We vary the share of B replaced by Al for BP (zinc blende). The goal is an entropy at 298 K of 16.76 J/(K·mol of atoms), within 0.50 J/(K·mol of atoms). The calculations use PET-OMAD-S in UPET. The calculations can be done only at 0, 25, 50, 75 and 100 %.

A first run at 25 % gives 13.84 J/(K·mol of atoms).

The value is too low. To find the direction, we try 0 %. This gives 10.68 J/(K·mol of atoms).

By a straight line through the last two points, the target lies at about 48 %. We run at 50 %, the nearest setting. This gives 16.63 J/(K·mol of atoms).

The value lies within the tolerance. We stop after three runs.

The next table collects the runs described so far. They are listed in the order they were made.

| share replaced (%) | entropy at 298 K (J/(K·mol of atoms)) |
|---|---|
| 25 | 13.84 |
| 0 | 10.68 |
| 50 | 16.63 |